Search over pressure for a given band gap in Al3GaSb4 (P-43m)

LDA (VWN) calculations in FLEUR MaX-R8.1 are used to find at which pressure the band gap of Al3GaSb4 (P-43m) equals 0.502 eV, within 0.010 eV. All calculations start from structures relaxed with PBE. Calculations can be carried out only at the following settings: 0, 1.5, 3 and 6 GPa.

Starting at 0 GPa, the result is 0.282 eV. Because the opening run used the extreme setting and fell short of the target, the remaining options all lie on one side of it. Next in line is 1.5 GPa, with a result of 0.343 eV. From a linear estimate through the last two runs, the target lies near 5.4 GPa. The run at 6 GPa, the closest available, gives 0.497 eV. This is within the tolerance of the target, and the search ends.